### Solution: picking one of the crystals that contain nitrogen with a set Young's modulus

From 14 crystals that contain nitrogen, find one with a Young's modulus of 70 GPa, to within 10 GPa. Candidates are calculated singly with PET-OMAD-S in UPET. From earlier calculations, the candidates have the formation energies shown in the table.

| candidate | structure | formation energy (eV/atom) |
|---|---|---|
| GaAlN2 | Cm | -1.0497 |
| HgSnAsN | P3m1 | 0.4423 |
| YSc3Al3In2N9 | P31m | -1.2332 |
| CuAsN2 | I-42d | 0.4004 |
| Sc2HfN3 | Immm | -2.1316 |
| Sc5AlN6 | C2/m | -1.9278 |
| Sc2InN3 | P3m1 | -1.1563 |
| ZrTa2N3 | P-3m1 | -1.3999 |
| Si3N4 | Fd-3m | -1.1797 |
| Zr4P3N | Pm-3m | -1.3447 |
| Sc3NbN4 | Pm-3m | -1.9441 |
| Ga3P2N | P3m1 | -0.2587 |
| Y3Sc4N7 | C2/m | -1.9545 |
| YScN2 | I4_1/amd | -1.9281 |

Earlier results for crystals that contain nitrogen show that those with a higher formation energy mostly have a lower Young's modulus. This guides the choice of the next candidate. First comes Ga3P2N. Its Young's modulus is 125 GPa. That is too high, so a crystal with a higher formation energy comes next: CuAsN2, with a formation energy of 0.4004 eV/atom. It gives 168 GPa. With CuAsN2, the result moved away from the target, which the rule of thumb did not predict. Formation energy is not everything, and the search continues. Since the value is too high, the search moves to a higher formation energy. The choice is HgSnAsN (0.4423 eV/atom), which gives 71 GPa. This is the crystal that was looked for, so the search ends here.